I looked for the pressure at which CrCd2O4 (I4/mmm) has a lattice parameter a of 3.625 Å, allowing 0.005 Å either way, and used PET-OMat-S in UPET for every run. The available settings are 0, 5, 10 and 15 GPa. No runs are possible between or beyond these values.

The search began at 0 GPa, with a result of 3.715 Å. The current value is too high. Pressure usually shortens the lattice parameters, so I chose 5 GPa as the next setting. It gave 3.679 Å. That moved toward the target without reaching it. I continued to 15 GPa and got 3.622 Å. Since this lies within the tolerance, no further runs were needed. The search took three runs in total. By interpolating between the runs, I place the exact target of 3.625 Å at about 14.47 GPa.